The pressure is varied until the calculated lattice parameter a of AgSbSe2 (P3m1) comes within 0.01 Å of 4.73 Å. All runs use r2SCAN in VASP 6.6.1. The admissible settings for a run are limited to 0, 2, 4 and 6 GPa.

At 4 GPa, the first run yields 4.63 Å. At this stage the result was too low. It is known that pressure usually shortens the lattice parameters. Accordingly, the search moved to 0 GPa, where the calculated value was 4.73 Å. This result lies within the tolerance, and the search ended.